We search 9 crystals with the rock-salt structure that contain silicon for a Fermi velocity of 6.326 ×10⁵ m/s, within 0.400 ×10⁵ m/s, calculating one candidate after another with PBEsol as implemented in GPAW. The volume per atom of every candidate is already known from earlier calculations. The table below collects these values.

| candidate | volume per atom (Å³) |
|---|---|
| FeSi | 12.71 |
| SiSn | 21.66 |
| PtSi | 15.67 |
| SiSb | 21.71 |
| InSi | 21.29 |
| TaSi | 16.67 |
| HfSi | 18.69 |
| NiSi | 12.90 |
| RuSi | 14.20 |

Looking at earlier results for crystals with the rock-salt structure that contain silicon, a larger volume per atom usually comes with a higher Fermi velocity. The search makes use of this. First up is SiSn, which gives 12.909 ×10⁵ m/s. That is too high, so we turn to a crystal with a smaller volume per atom: TaSi, whose volume per atom is 16.67 Å³. It gives 6.504 ×10⁵ m/s. This is the crystal we were looking for, so the search stops here.